Problem: which of the 8 crystals of space group P3m1 has a band gap of 0.539 eV, to within 0.080 eV? The band gap is calculated with LDA in SIESTA 5.4.2, one candidate at a time. Structural relaxation had been carried out beforehand with HSE06.

Each candidate's mean atomic mass is already available and is listed here.

```json
[
  {"candidate": "ZnS", "mean atomic mass (u)": 48.72},
  {"candidate": "AgGaS2", "mean atomic mass (u)": 60.43},
  {"candidate": "RbGaSbH", "mean atomic mass (u)": 69.49},
  {"candidate": "CdS", "mean atomic mass (u)": 72.23},
  {"candidate": "MgS", "mean atomic mass (u)": 28.18},
  {"candidate": "MgSnPbSe3", "mean atomic mass (u)": 97.85},
  {"candidate": "ScInN2", "mean atomic mass (u)": 46.95},
  {"candidate": "AlGa2N3", "mean atomic mass (u)": 34.74}
]
```

Earlier results for crystals of space group P3m1 show that those with a higher mean atomic mass mostly have a smaller band gap. This guides the choice. The first candidate is MgSnPbSe3. Its band gap comes out at 0.201 eV. The result is too low, so a crystal with a lower mean atomic mass comes next: RbGaSbH, with a mean atomic mass of 69.49 u. It gives 0.537 eV. That matches the target within the tolerance, and the search is complete after two runs.